The aim is to find the biaxial strain in its plane at which the maximum zone-centre phonon frequency without LO shift of GaInSeS (single layer) reaches 270 cm⁻¹, within 2 cm⁻¹. Calculations with SevenNet-0 in SevenNet are used to answer this. Only the settings -1.5, -0.75, 0, +0.75 and +1.5 % were available for the runs.

Starting from 0 %, the first result is 267 cm⁻¹. This is too low, and a single run does not show which direction to go, so a second run is made at −1.5 %. It gives 281 cm⁻¹. With the target enclosed by the runs at −1.5 % and 0 %, the next calculation is placed at −0.75 %, where the result is 275 cm⁻¹. Both neighbouring settings, −0.75 % and 0 %, miss the tolerance, although the target of 270 cm⁻¹ lies between their results. The search therefore reports 0 % as the closest, with 267 cm⁻¹. Interpolating linearly between the two results gives an estimate of about −0.28 %.